# Biaxial strain in the (001) plane required for a target volume per atom in TaNb3S8 (P2/m)

The biaxial strain in the (001) plane at which the volume per atom of TaNb3S8 (P2/m) reaches 18.76 Å³, within 0.03 Å³, is sought by calculations with PBEsol in VASP. Only the settings -1.5, -0.75, 0, +0.75 and +1.5 % are available for runs.

A first run is made at 0 % and gives 18.89 Å³. The value obtained so far is too high. Since stretching a crystal usually gives it more volume, -1.5 % was run next, and 18.61 Å³ was obtained.

A straight line through the last two runs reaches the target at about -0.70 %. The nearest available setting, -0.75 %, gives 18.75 Å³. The result is close enough to 18.76 Å³, so the search is ended. In total, three runs were made.